## Matching a target maximum atomic spin moment within crystals that contain vanadium

Among 14 crystals that contain vanadium, I searched for one with a maximum atomic spin moment of 1.09 μB, to within 0.03 μB, calculating candidates one by one with r2SCAN in GPAW. Before these calculations I relaxed the structures with PBE+D3(BJ). For reference, here is the density of states near the Fermi level of every candidate from earlier calculations.

| candidate | DOS within 0.2 eV of the Fermi level (states/eV per atom) |
|---|---|
| NbVTeS3 (P3m1) | 0.39 |
| VMoS4 (P-6m2) | 0.14 |
| VBiS4 (P-6m2) | 0.50 |
| NbVSe4 (P-6m2) | 0.45 |
| VSn2Se4S2 (C2/m) | 0.44 |
| VSbS4 (P-6m2) | 0.30 |
| VAsBr (P3m1) | 0.51 |
| HfVSe4 (P2/m) | 0.35 |
| VInTe4 (P2/m) | 0.65 |
| VMoSeS3 (P3m1) | 0.18 |
| VSbTe4 (P-6m2) | 0.38 |
| VSeS (P6_3mc) | 0.18 |
| VSe2 (CdI2 type) | 0.42 |
| V2AsPS6 (Cm) | 0.48 |

Earlier results for crystals that contain vanadium show that those with a higher density of states near the Fermi level mostly have a larger maximum atomic spin moment. I use this to guide the choice.

The first run, on V2AsPS6, gives 1.90 μB. Too high, so I move to a lower density of states near the Fermi level and pick VMoS4 (0.14 states/eV per atom). The result is 0.92 μB. That is too low, so I take a crystal with a higher density of states near the Fermi level: VSeS, with 0.18 states/eV per atom. It gives 0.94 μB. The result is too low. Next is VSbS4, whose density of states near the Fermi level is higher at 0.30 states/eV per atom, and it gives 1.08 μB. So this is the one, found after four runs.